### Finding the strain along [111] under uniaxial stress that gives Si (diamond) a target maximum zone-centre phonon frequency without LO shift

At what strain along [111] under uniaxial stress does the maximum zone-centre phonon frequency without LO shift of Si (diamond) reach 520 cm⁻¹, within 1 cm⁻¹? We answer this with PBEsol calculations in Quantum ESPRESSO 7.5. Only -3, -2, -1 and 0 % can be used as settings for the runs.

We started at 0 %, which gives 509 cm⁻¹. The opening run used the end setting and fell short. Only one side of the range is left to try, so the next run uses −1 %, giving 515 cm⁻¹. Drawing a straight line through the last two results suggests about −1.8 %. The nearest setting we can use is −2 %, giving 520 cm⁻¹. That meets the tolerance, and the search finishes after three runs.